Using strain along [010] under uniaxial stress to steer MnFe2Pd4Pt5 (Pmm2) toward a chosen density

Target: a density of 15.19 g/cm³ for MnFe2Pd4Pt5 (Pmm2), with a tolerance of 0.01 g/cm³. The setting to vary is the strain along [010] under uniaxial stress, and the calculations use PBEsol in VASP. We can only run the calculations at -1, 0, +1 and +2 %.

We start at 0 % and get 15.22 g/cm³. The value so far is too high. Since stretching a crystal usually lowers its density, we move to +1 %, which gives 15.18 g/cm³. That result is close enough to the target of 15.19 g/cm³, and we stop after two runs.